**Finding the biaxial strain in the (001) plane that gives Zn2PdPt (Pmmm) a chosen volume per atom**

Here we look for the biaxial strain in the (001) plane at which the volume per atom of Zn2PdPt (Pmmm) equals 13.61 Å³, within 0.02 Å³, based on PET-OMAD-S calculations in UPET. Runs are available only at the following settings: -2, -1, 0, +1 and +2 %.

Starting at +1 %, the calculation gives 13.99 Å³. The value so far is too high. Since stretching a crystal usually gives it more volume, the next setting to try is 0 %, and it gives 13.83 Å³. From a straight line through the two latest results, the target should be reached at roughly -1.4 %. At -1 %, the nearest setting available, the result is 13.68 Å³. The last step went the right way but not far enough, so the next run goes further, to -2 %. It gives 13.56 Å³. Between -2 % and -1 % there is no available setting, and neither of them comes within the tolerance of the target. The target, 13.61 Å³, still lies between their two results. The closer of the pair is -2 %, at 13.56 Å³, and a straight-line estimate places the target at about -1.6 %.